## Target mean nearest-neighbour distance of V3Co2RuSi3 (Imm2): search over the biaxial strain in the (001) plane

We search for the biaxial strain in the (001) plane that gives V3Co2RuSi3 (Imm2) a mean nearest-neighbour distance of 2.344 Å within 0.002 Å. The mean nearest-neighbour distance is calculated with PBEsol in VASP. Only the settings -2.4, -1.2, 0, +1.2 and +2.4 % are available for calculation.

Starting at 0 %, the result is 2.334 Å. The search has so far given a value that is too low. We used the fact that stretching a crystal usually moves its atoms apart to choose the next setting. That setting is +2.4 %. The result is 2.356 Å. A linear estimate gives about +1.1 %. The nearest setting that can be used is +1.2 %. It gives 2.345 Å. The target is met within the tolerance. The search ends with this run.